This section follows a search for the biaxial strain in the (001) plane that brings the mean nearest-neighbour distance of RbCaInP2 (P-4m2) to 2.8650 Å, with a tolerance of 0.0020 Å, based on MACE-MPA-0 runs in MACE. Runs are available at -2.4, -1.2, 0, +1.2 and +2.4 % and at no other settings, which means the setting in question can only be one of these.

At 0 %, the first value obtained is 2.8853 Å. It is known that stretching a crystal usually moves its atoms apart. With the current value too high, this pointed the search toward -1.2 %, and the run there gave 2.8741 Å. From a straight line through the last two runs, the target should be reached at about -2.2 %. The next run is therefore made at -2.4 %, the nearest setting available, and gives 2.8641 Å. This lies within the tolerance, so the search ends here after three runs.